The question was what pressure brings the maximum zone-centre phonon frequency without LO shift of TiS2 (rutile) to 428.82 cm⁻¹, give or take 2.00 cm⁻¹. I searched for the answer with r2SCAN in VASP 6.6.1. I can't choose the setting freely. The runs can be done at 0, 2, 4 and 6 GPa and at no other values.

Starting at 0 GPa, I got a value of 404.65 cm⁻¹. The value from my first run was too low, and that run had used the last setting available in that direction. That left one side only, so I tried 2 GPa and got 416.49 cm⁻¹. The last two runs, joined by a straight line, point to about 4.1 GPa. I went with 4 GPa, the closest I could do, which gave 427.64 cm⁻¹. This is close enough to 428.82 cm⁻¹, and the search ended with that run.